Which of 11 crystals of space group R3m has a density of 2.74 g/cm³, within 0.20 g/cm³? We calculate the density one candidate at a time with PBE in VASP. The table below lists the mean atomic mass of each candidate, which is already known:

```
candidate    mean atomic mass (u)
Al7Sb5As2                      68
YSc2GaN4                       38
Li4Al2CdPd                     38
Al4SiC2                        23
Cd6HgTe7                      126
YSc3InN5                       41
InAgO2                         64
Si7Ge2Sn                       46
Ti2V2WC5                       44
Mn2NiAuBi2                    131
NiCu3Ag2Sn2                    88
```

Earlier results for crystals of space group R3m show that those with a higher mean atomic mass mostly have a higher density. This guides the choice of candidates.

First, InAgO2: the result is 7.20 g/cm³.

Since the value is above the target, we turn to Al4SiC2, with a lower mean atomic mass of 23 u. It returns 2.66 g/cm³.

The result is close enough to 2.74 g/cm³, and this crystal completes the search.